### Locating the pressure at which SrCaZr2O6 (P4/mmm) reaches a target volume per atom

This section determines the pressure that gives SrCaZr2O6 (P4/mmm) a volume per atom of 12.80 Å³, within 0.07 Å³, from PET-OMAD-S calculations in UPET. The available settings are limited to 0, 5, 10, 15 and 20 GPa.

We start at 5 GPa and obtain 13.50 Å³.

So far the result is too high. From physics, pressure lowers the volume per atom. This points to 10 GPa, and the run gives 13.15 Å³.

The last two runs define a straight line that meets the target at about 15.0 GPa. We therefore calculate at 15 GPa, the nearest option, which gives 12.84 Å³.

This lies within the tolerance of the target, and the search ends here.